Finding the biaxial strain in the (100) plane for a set volume per atom in RbLaSn2O6 (P4/mmm)

At which biaxial strain in the (100) plane does the volume per atom of RbLaSn2O6 (P4/mmm) come to 14.20 Å³, within 0.02 Å³? Calculations with PBEsol in CP2K 2026.2 answer this. Only the settings -0.75, 0, +0.75 and +1.5 % are available for this search.

Starting at 0 %, the calculation gives 14.05 Å³. So far the result is too low, and stretching a crystal usually gives it more volume. The next run therefore uses +0.75 % and yields 14.20 Å³. This lies within the tolerance, so the search stops here.